I searched 11 crystals that contain tantalum for a formation energy of -2.36 eV/atom, allowing 0.09 eV/atom either way, calculating one candidate at a time with PBE in GPAW.

For all candidates the mean atomic mass was known beforehand, as listed here.

| candidate | structure | mean atomic mass (u) |
|---|---|---|
| TaNbP2 | Pc | 84.0 |
| Ta3Al5 | P4/mmm | 84.7 |
| Li2ScTaTe4 | P2/m | 93.8 |
| Na2TaNbO6 | R3 | 41.6 |
| Ba2TaBiO6 | Pmm2 | 76.1 |
| ZrTa3Si4 | Pm | 93.3 |
| Ta3NbO10 | Amm2 | 56.8 |
| TaFeSe4 | Cmmm | 92.1 |
| YTaSe4 | C2/c | 97.6 |
| TaAs | zinc blende | 127.9 |
| Ta3AlCo8 | C2/m | 86.8 |

The choice of candidates follows earlier results for crystals that contain tantalum: there, those whose mean atomic mass is higher mostly have a formation energy that is higher as well. First I calculated TaAs and got 0.52 eV/atom. The value lies above the target, so I went on to Ba2TaBiO6, whose mean atomic mass is lower (76.1 u). It gave -2.41 eV/atom. This crystal is the one I was looking for, so the search ends here.